## Search among films with (11-20) faces for a specified electron affinity

For a set of 10 films with (11-20) faces, a candidate with an electron affinity of 2.966 eV, within 0.080 eV, was sought. The calculations were performed with GPAW and HSE06@PBE, one candidate at a time. Prior to these calculations, all structures were relaxed at the r2SCAN level. The band gap of each candidate, as known from earlier calculations, is listed in the following table.

| candidate | crystal structure | film | band gap (eV) |
|---|---|---|---|
| KSrCO3F(11-20) | P-6m2 | 13.1 Å | 5.334 |
| CsLuS2(11-20) | R-3m | 4.0 Å | 3.918 |
| YTeCl(11-20) | P6_3mc | 8.5 Å | 2.775 |
| ZnCdTe2(11-20) | P3m1 | 6.6 Å | 2.667 |
| Na2PtC2(11-20) | P-3m1 | 9.1 Å | 0.851 |
| GeTe(11-20) | R3m | 4.2 Å | 1.026 |
| InP(11-20) | wurtzite | 4.1 Å | 2.702 |
| LiNbO3(11-20) | R3c | 5.1 Å | 5.511 |
| Al2O3(11-20) | R3m | 4.5 Å | 4.672 |
| AlInO3(11-20) | R3m | 6.5 Å | 3.261 |

For films with (11-20) faces, earlier results indicate that the electron affinity is mostly smaller when the band gap is larger. This relation was applied in selecting the candidates. For InP(11-20), the first candidate, the electron affinity was calculated as 3.315 eV. A crystal with a larger band gap was required, since the result was too high. For AlInO3(11-20), with 3.261 eV, the calculation yielded 4.473 eV. Contrary to expectation, the value obtained for AlInO3(11-20) lies further from the target, showing that the band gap alone does not govern the outcome. The search was continued. Since the value exceeded the target, KSrCO3F(11-20), with a larger band gap of 5.334 eV, was calculated next, yielding 1.523 eV. According to a linear estimate, the target corresponded to a band gap of about 4.320 eV. The next candidate was Al2O3(11-20) (4.672 eV), which gave 3.022 eV. After four runs, Al2O3(11-20) was identified as meeting the target of 2.966 eV, with 3.022 eV.